## Finding the thickness of a film with (11-20) faces that gives ScGaN2 (R3m) a wanted surface energy

The question here is which thickness of a film with (11-20) faces gives ScGaN2 (R3m) a surface energy of 1.60 J/m², within 0.01 J/m². We calculate the surface energy with PBEsol, using Quantum ESPRESSO 7.5. The calculations are possible at 5, 6.6, 8.3 and 9.9 Å and at no other setting.

The search starts at 8.3 Å, where the result is 1.48 J/m².

This is too low, and one run does not show which way to move, so we make a second run at 5 Å. It gives 1.60 J/m².

The search stops here, with two runs in total, because this value matches 1.60 J/m² closely enough.